## Locating a specified density among crystals that contain gallium

Candidates: 13 crystals that contain gallium. The density of each is calculated in turn with PBE+D3(BJ) in VASP until one reaches 5.254 g/cm³ within 0.100 g/cm³.

Each candidate's mean atomic mass is available in advance, as listed:

```
candidate    structure  mean atomic mass (u)
AlGa3Sb4         P-43m                  90.4
Ga3InTe4          P3m1                 104.3
HfGa2CdO6        P-3m1                  52.6
GaIn5Bi5As        Pmm2                 147.0
GaAs         NiAs type                  72.3
GaB3P2N2            Cm                  24.0
GaIn3Se2S2         R3m                  79.5
Ga4Hg4Se7S        P3m1                 104.1
GaAsTeSe2          R3m                  86.0
GaInSe2          P-6m2                  85.6
GaS              P-6m2                  50.9
GaInP2           P-4m2                  61.6
GaSb3Te2Se4        R3m                 100.6
```

Earlier results for crystals that contain gallium show that a higher mean atomic mass mostly goes with a higher density. This guides the choice among crystals that contain gallium.

The search starts with GaS, which gives 3.951 g/cm³.

The result is below the target, so the next candidate has a higher mean atomic mass: GaIn3Se2S2, at 79.5 u. It gives 4.989 g/cm³.

Joining the last two results by a straight line gives a mean atomic mass of roughly 86.8 u for the target. The closest candidate left is GaAsTeSe2, with 86.0 u. It gives 6.138 g/cm³.

To bring the value down, a crystal with a lower mean atomic mass is taken: GaInSe2, at 85.6 u. Its result is 5.314 g/cm³.

This crystal is the one sought. The search is complete.